For BaSn2PbO6 (P4/mmm), the question was at which strain along [100] under uniaxial stress its density would equal 7.803 g/cm³, to within 0.004 g/cm³. Runs with SevenNet-l3i5 in SevenNet were made to answer it. Runs were possible at -1, -0.5, 0, +0.5 and +1 % and at no intermediate or further settings.

At 0 %, the first run gave 7.824 g/cm³. At this stage the result was too high. It is known that stretching a crystal usually lowers its density, so the search moved to +1 %. There the value was 7.784 g/cm³. A linear estimate from the last two runs put the target at about +0.52 %, so the next run was made at the nearest available setting, +0.5 %. It gave 7.804 g/cm³. This met the target within the tolerance, which concluded the search.

The table below collects every run from this section, in the order in which they were performed.

```
strain (%)  density (g/cm³)
0                     7.824
1                     7.784
0.5                   7.804
```